Which of 12 crystals of two elements has a maximum zone-centre phonon frequency without LO shift of 239.60 cm⁻¹, within 20.00 cm⁻¹? The maximum zone-centre phonon frequency without LO shift is calculated with LAK in VASP, one candidate at a time.

The table gives the mean atomic mass of every candidate, already known before the search.

| candidate | mean atomic mass (u) |
|---|---|
| AlN (zinc blende) | 20 |
| BN (wurtzite) | 12 |
| AlAs (wurtzite) | 51 |
| InAs (wurtzite) | 95 |
| Mg3Pd (Cu3Au type) | 45 |
| BAs (zinc blende) | 43 |
| Mg2Sn (antifluorite) | 56 |
| AlPt (CsCl type) | 111 |
| WMo (Cmmm) | 140 |
| TiN (rock salt) | 31 |
| Mg3Sb2 (P-3m1) | 63 |
| InN (wurtzite) | 64 |

Guide for the search: among crystals of two elements, the mean atomic mass and the maximum zone-centre phonon frequency without LO shift have mostly moved in opposite directions in earlier results, a higher mean atomic mass going with a lower maximum zone-centre phonon frequency without LO shift. First candidate: InAs, maximum zone-centre phonon frequency without LO shift 200.29 cm⁻¹. Result below target. Next candidate Mg3Sb2, whose mean atomic mass of 63 u is lower. It gives 249.26 cm⁻¹. Match found: this is the crystal that was looked for. Search closed.